## Reaching a target mean nearest-neighbour distance in SiGe4 (C2/m) by varying the biaxial strain in the (100) plane

This study searches for the biaxial strain in the (100) plane that brings the mean nearest-neighbour distance of SiGe4 (C2/m) to 2.4010 Å, to within 0.0020 Å, using Tersoff calculations in LAMMPS. Only the settings -1.6, -0.8, 0, +0.8 and +1.6 % were available for the runs.

Starting from 0 %, the first result is 2.4110 Å. At this point the result is too high. It is known that stretching a crystal usually moves its atoms apart. This points the search toward −0.8 %, where the value is 2.4018 Å. Since this falls within the tolerance, the search is finished.